Using VASP with HSE06, I determine which of 16 films that contain phosphorus has an ionisation energy of 6.13 eV, to within 0.10 eV, by calculating one candidate after another. Before these calculations, I had relaxed the crystal structures with r2SCAN.

Known values of the band gap, from earlier calculations, for each candidate:

| candidate | crystal structure | film | band gap (eV) |
|---|---|---|---|
| Al2PN(11-20) | R3m | 3.5 Å | 3.62 |
| AlIn2SbP2(010) | Imm2 | 6.4 Å | 0.40 |
| AlTlAsP(11-20) | P3m1 | 6.2 Å | 1.06 |
| Al2In3As3P2(11-20) | R3m | 8.3 Å | 1.97 |
| Al5As3P2(100) | I-4m2 | 7.9 Å | 1.93 |
| Al5SbAs2P2(010) | Imm2 | 4.0 Å | 2.07 |
| Al5SbAs3P(11-20) | R3m | 8.1 Å | 1.60 |
| BaCdPF(100) | P4/nmm | 13.1 Å | 1.81 |
| CuPN2(110) | I-42d | 9.3 Å | 3.00 |
| In3As2P(100) | Imm2 | 8.5 Å | 1.67 |
| MgGeP2(010) | Pna2_1 | 4.1 Å | 2.33 |
| AlInP2(100) | Pmn2_1 | 8.0 Å | 2.67 |
| SrZrPI(11-20) | R3m | 4.0 Å | 0.28 |
| B3P2N(100) | Imm2 | 6.0 Å | 1.85 |
| Al4Sb2AsP(010) | Cm | 4.1 Å | 2.52 |
| B3AsP2(11-20) | P3m1 | 9.8 Å | 1.19 |

I guide the choice by a trend seen in earlier results for films that contain phosphorus: those with a larger band gap mostly have a higher ionisation energy.

Run 1: BaCdPF(100), with an ionisation energy of 4.01 eV.

The last value is too low. I continue with Al2PN(11-20), whose band gap of 3.62 eV is larger, and get 6.46 eV.

A straight line through the last two results puts the target at a band gap of about 3.38 eV. Among the remaining candidates, CuPN2(110) comes nearest (3.00 eV). It gives 6.58 eV.

With CuPN2(110), the value moved away from the target. This shows that the band gap is not the only thing that counts. I continue. Since the result exceeds the target, I choose Al4Sb2AsP(010), with a smaller band gap of 2.52 eV. It yields 5.96 eV.

Drawing a straight line through the last two results gives a band gap of about 2.65 eV for the target. Of those left, AlInP2(100) is closest, at 2.67 eV. The result is 6.09 eV.

This crystal is the one I was looking for, so the search ends here.